Finding the biaxial strain in the (0001) plane that gives PtSnS4 (P3m1) the wanted minimum direct gap

Using WC in FLEUR, I search for the biaxial strain in the (0001) plane at which the minimum direct gap of PtSnS4 (P3m1) equals 1.34 eV, within 0.01 eV. The crystal structures used here had already been relaxed with PBE+D3(BJ). I can only run the calculation at the following settings: -0.8, 0, +0.8 and +1.6 %.

The first run, at 0 %, gives 1.40 eV. The value so far is too high, but I do not yet know which way to go. A second run at -0.8 % gives 1.44 eV. The last step went the wrong way, so I try +0.8 %, on the other side. It gives 1.36 eV. The change was in the right direction, though not large enough. A run further on, at +1.6 %, yields 1.30 eV. Between the neighbouring settings +0.8 % and +1.6 % the result passes 1.34 eV, but neither of them comes within the tolerance. Of the two, +0.8 % is closer, giving 1.36 eV. If I draw a straight line between them, it meets the target at roughly +1.07 %.